Density across crystals of space group P4/mmm: search for a target value

Sought here is a crystal among 10 crystals of space group P4/mmm with a density of 9.4 g/cm³, within 0.2 g/cm³. Values come from PET-OMat-S in UPET, one candidate at a time. The table below lists the mean atomic mass of each candidate, which is already known.

```
candidate  mean atomic mass (u)
Fe2CoSi                   49.68
LaVZn2                    80.15
Ba2NbFeO6                 51.94
Zn2AuRe                  128.49
GdIn5Rh                  119.18
TiTa                     114.41
TiSnPb2O6                 67.70
NbCo2Rh                   78.42
In2NiSn                  101.76
Fe5Cu4Pt                  72.85
```

Among crystals of space group P4/mmm, earlier results show that a higher mean atomic mass mostly goes with a higher density, and the choice follows this. The first candidate is NbCo2Rh, and its density comes out as 10.0 g/cm³. Above target, so the search moves to a lower mean atomic mass: Fe5Cu4Pt at 72.85 u gives 9.8 g/cm³. From the last two results, a straight line points to a mean atomic mass near 61.71 u. Running TiSnPb2O6, at 67.70 u, gives 8.5 g/cm³. After three runs, the search ends with no crystal found. The rule behind the search, together with the results obtained, places the wanted mean atomic mass between 67.70 u and 72.85 u. None of the remaining untried candidates lies there. Closest: Fe5Cu4Pt, with 9.8 g/cm³.